### The biaxial strain in the (001) plane needed for a set volume per atom of AlGa2In2As5 (Imm2)

For AlGa2In2As5 (Imm2), find the biaxial strain in the (001) plane that gives a volume per atom of 25.56 Å³, within 0.05 Å³. Method PBEsol, program VASP. Runs are possible only at 0, +1.2, +2.4 and +3.6 %.

First run at 0 %: 24.85 Å³. Stretching a crystal usually gives it more volume. With the value too low, this points to +2.4 %, which gives 25.40 Å³. The last two points, joined by a straight line, give about +3.1 %. Closest available is +3.6 %, giving 25.66 Å³. No match. The target of 25.56 Å³ sits between the results for the adjacent settings +2.4 % and +3.6 %, both outside tolerance. +3.6 % is closest with 25.66 Å³. A straight line between the two results meets the target at roughly +3.1 %.